# Finding the pressure that gives WMoP2Cl2 (P-6m2) a target lattice parameter a

At which pressure does the lattice parameter a of WMoP2Cl2 (P-6m2) come to 2.983 Å, within 0.002 Å? To answer this, PBE+D3(BJ) calculations are run in GPAW at several settings. Runs are available only at the following settings: 0, 1.5, 3 and 6 GPa.

Starting at 0 GPa, the calculation returns 3.005 Å. The current result is too high. Since pressure usually shortens the lattice parameters, the next setting is chosen on the side that corrects this, which is 1.5 GPa. It gives 2.994 Å. A straight line through the last two runs reaches the target at about 3.0 GPa. The nearest available setting is 3 GPa, which gives 2.983 Å. With this result inside the tolerance, the workflow stops, having used three runs in total.

Each run mentioned above is summarised in the table that follows, in the order it was made.

| pressure (GPa) | a (Å) |
|---|---|
| 0 | 3.005 |
| 1.5 | 2.994 |
| 3 | 2.983 |